Our goal is a crystal with a minimum direct gap of 1.114 eV, within 0.200 eV, chosen from 15 crystals of two elements. The calculations use LDA in FLEUR, and we run them for one candidate at a time. The crystal structures used here were relaxed beforehand with a different method, PBEsol.

The table below lists the mean atomic mass of each candidate, which is already known:

| candidate | structure | mean atomic mass (u) |
|---|---|---|
| TiO2 | P2_1/c | 27 |
| ZrO2 | fluorite | 41 |
| HfO2 | P4_2/mnm | 70 |
| MgO | rock salt | 20 |
| ZnS | P6_3mc | 49 |
| TlBr | CsCl type | 142 |
| CuI | zinc blende | 95 |
| CdS | NiAs type | 72 |
| RuO2 | fluorite | 44 |
| AlAs | wurtzite | 51 |
| CdF2 | fluorite | 50 |
| TiO2 | rutile | 27 |
| OsSi | P2_13 | 109 |
| MgF2 | rutile | 21 |
| AlAs | Pa-3 | 51 |

Earlier calculations on crystals of two elements show a trend that guides our choice: crystals of this kind with a higher mean atomic mass mostly have a smaller minimum direct gap. Our first choice is TiO2 (rutile), and the calculation gives 1.802 eV. The result is above the target. Moving to a higher mean atomic mass leads to ZrO2, whose mean atomic mass is 41 u. The calculation gives 3.708 eV. Here the rule of thumb fails: ZrO2 takes us away from the target. The mean atomic mass is a useful guide, but not the only thing that counts. We go on to the next step. To bring the value down, a crystal with a higher mean atomic mass is needed. CuI, with a mean atomic mass of 95 u, gives 1.094 eV. That is within the tolerance, which means we have found the crystal we wanted.